Here we look for a strain along [001] under uniaxial stress that brings the volume per atom of Al2Au (antifluorite) to 18.49 Å³. The tolerance is 0.01 Å³. The runs use PBE in VASP. Only a fixed set of settings can be run: -1.6, -0.8, 0, +0.8 and +1.6 %.

The first try is at 0 %, and it gives 18.52 Å³.

The last value was too high. Since stretching a crystal usually gives it more volume, the right move is toward -0.8 %. The result there is 18.49 Å³. That is within the tolerance, so the search stops here.